Among 16 crystals that contain nickel, one with a density of states near the Fermi level of 0.96 states/eV per atom, within 0.04 states/eV per atom, was sought. Candidates were calculated one after another with vdW-DF2, using SIESTA. The crystal structures had been relaxed with PBEsol before these calculations. For all candidates, the mean atomic mass was known beforehand:

| candidate | structure | mean atomic mass (u) |
|---|---|---|
| FeCo2Ni4Cu | Pmm2 | 59.00 |
| Co4Ni | C2/m | 58.89 |
| MnFeNiPt | Pmmm | 91.14 |
| MnFe2NiPt2 | P4/mmm | 102.58 |
| NiAg2GeO4 | Pmm2 | 51.38 |
| FeCo2Ni4Au | Pmm2 | 75.68 |
| MnFe3NiPt | Pm | 79.37 |
| Co3Ni2Ru | P3m1 | 65.88 |
| NiSi | Pnma | 43.39 |
| In2NiSnO6 | P-6m2 | 50.30 |
| Fe2CoNi | Pmmm | 57.33 |
| CoNiSi4 | P4/mmm | 38.33 |
| Fe3NiCuPt | Pm | 80.81 |
| LaNiBN | P4/nmm | 55.60 |
| NiSi | P2_13 | 43.39 |
| Fe3Ni2 | R-3m | 56.98 |

Among crystals that contain nickel, a higher mean atomic mass had mostly gone with a higher density of states near the Fermi level in earlier results. The choice was guided by this. The first candidate was NiSi (P2_13), whose density of states near the Fermi level came out as 0.32 states/eV per atom. The value lay below the target, so FeCo2Ni4Au, with a higher mean atomic mass (75.68 u), followed. It gave 0.95 states/eV per atom. With this result the crystal sought was found, and no further candidates were calculated.